### Screening arsenic-doped crystals that contain phosphorus by change in volume per atom

Which of 11 arsenic-doped crystals that contain phosphorus attains a change in volume per atom of 0.95 %, within a tolerance of 0.04 %? Candidates are calculated in turn, at the PBE level in VASP.

From earlier work, the distance to the site's neighbours is available for each of the candidates, and is collected in the following table.

<table>
<tr><th>candidate</th><th>crystal structure</th><th>defect</th><th>mean distance to neighbours (Å)</th></tr>
<tr><td>CuSi2P3</td><td>P3m1</td><td>As-doped, cell of 24 atoms</td><td>2.429</td></tr>
<tr><td>SnP2O7</td><td>P-1</td><td>As-doped, cell of 40 atoms</td><td>2.280</td></tr>
<tr><td>In2SbP</td><td>R3m</td><td>As-doped, cell of 28 atoms</td><td>2.732</td></tr>
<tr><td>AlP</td><td>zinc blende</td><td>As-doped, cell of 54 atoms</td><td>2.448</td></tr>
<tr><td>AlGaIn4P6</td><td>Pm</td><td>As-doped, cell of 24 atoms</td><td>2.576</td></tr>
<tr><td>Mg3P2</td><td>Ia-3</td><td>As-doped, cell of 40 atoms</td><td>2.651</td></tr>
<tr><td>LiPF6</td><td>R-3</td><td>As-doped, +3% biaxial strain in the (0001) plane, cell of 32 atoms</td><td>1.770</td></tr>
<tr><td>BP</td><td>wurtzite</td><td>As-doped, cell of 36 atoms</td><td>2.051</td></tr>
<tr><td>AlGa2PN2</td><td>Cm</td><td>As-doped, cell of 36 atoms</td><td>2.335</td></tr>
<tr><td>GaP</td><td>I-4m2</td><td>As-doped, +2.4% biaxial strain in the (001) plane, cell of 32 atoms</td><td>2.477</td></tr>
<tr><td>Zr2Ge2PCl</td><td>P4mm</td><td>As-doped, cell of 24 atoms</td><td>2.763</td></tr>
</table>

Earlier results for arsenic-doped crystals that contain phosphorus show that those with a larger distance to the site's neighbours mostly have a smaller change in volume per atom, and this guides the choice of candidate.

We begin with As-doped LiPF6, which gives 1.29 %.

To lower the result, a candidate with a larger distance to the site's neighbours is needed, and As-doped BP (2.051 Å) is calculated next, giving 0.97 %.

This is the crystal that was looked for, and no further candidates need be examined.